At what biaxial strain in the (001) plane does the density of states near the Fermi level of TaNbRu2 (P4/mmm) reach 0.98 states/eV per atom, within 0.01 states/eV per atom? Calculations with PBEsol in VASP answer this. Each run must use one of the listed settings. These are 0, +0.75, +1.5 and +2.25 %.

Run one is at 0 %. It yields 0.87 states/eV per atom. Because the first run sat at the end of the range and came out too low, only one side can be searched. +1.5 % is tried next. It yields 0.92 states/eV per atom. That step went the right way, but not far enough. So +2.25 %, further on, comes next. It gives 0.98 states/eV per atom. It meets the tolerance. In total the search took three runs.